### Which of the single layers has the wanted ionisation energy

We are looking for an ionisation energy of 5.284 eV, within 0.070 eV, among 13 single layers. The ionisation energy is calculated for one crystal at a time, with PBE0@PBE in GPAW. The atomic positions and cell shapes were taken from a relaxation with PBE.

For each candidate, the band gap is known from earlier calculations and is shown in the table.

\begin{tabular}{lr}
\hline
candidate & band gap (eV) \\
\hline
GaN & 4.2 \\
Bi4Se3S3 & 2.1 \\
Ge4Te3Se & 1.9 \\
BiSbI6 & 3.6 \\
MoTe2 & 2.2 \\
HfPtSe4 & 2.2 \\
BN & 6.3 \\
PbO & 4.2 \\
Sb4Te2Se3S & 1.4 \\
Hf3TeSe4S & 1.9 \\
BiSb5S9 & 1.7 \\
BiSb3Te6 & 1.7 \\
AlN & 4.8 \\
\hline
\end{tabular}

To choose the next candidate, we use a trend from earlier results for single layers: where the band gap is larger, the ionisation energy is mostly higher too.

1. As a first try we take BN. The calculated ionisation energy is 7.022 eV.
2. That's above the target. Next is MoTe2, whose band gap is smaller at 2.2 eV, and it gives 5.328 eV.

That matches the target of 5.284 eV, so the search ends with this crystal.